The target is an in-plane stress of -4.811 GPa for HfSiC2 (R3m), within 0.700 GPa. The corresponding biaxial strain in the (0001) plane is located by a sequence of rev-vdW-DF2 calculations in CP2K. Within the present scheme, calculations are possible exclusively at -2, -1, +1 and +2 %.

A first calculation at +2 % gives 6.003 GPa.

The current value is too high. It is known that more stretching needs more tensile stress. The search therefore moves to +1 %, which yields 3.130 GPa.

A straight line through the last two runs reaches the target at about -1.8 %. The nearest available setting, -2 %, gives -7.148 GPa.

From a linear estimate based on the last two runs, the target lies at about -1.3 %. The next run is therefore made at -1 %, the nearest available setting, and gives -3.412 GPa.

The available settings do not include one that reaches -4.811 GPa within the tolerance. The results for the neighbouring settings -2 % and -1 % lie on either side of it, with -1 % the closer at -3.412 GPa. Linear interpolation between these results gives about -1.4 %.